### Picking out a crystal of wanted band gap from crystals that contain aluminium

Which of 10 crystals that contain aluminium has a band gap of 2.202 eV, within 0.050 eV? We calculate the band gap one candidate at a time with HSEsol in VASP. All crystal structures used here come from an earlier relaxation with PBE. For guidance, the known mean atomic mass of every candidate is listed here.

```
candidate      structure  mean atomic mass (u)
AlGa3InAs5          Imm2                 72.56
Al2CS                R3m                 24.51
AlP          zinc blende                 28.98
Al5As4P              R3m                 46.56
Al2Ga2SbAs3         Cmm2                 67.49
AlIn3As4           P-43m                 83.89
Al3InSb2P2            Cm                 62.65
AlPb2BiO6          Fm-3m                 74.64
YScAlN3             P3m1                 33.81
AlGa2BiN4             Pm                 53.93
```

For crystals that contain aluminium, earlier results mostly pair a higher mean atomic mass with a smaller band gap. Candidates are picked with this in mind.

First up is Al5As4P: 2.027 eV. Below target, so we choose a lower mean atomic mass. AlP (28.98 u) gives 2.235 eV. This crystal is the one sought, so the search ends after two runs.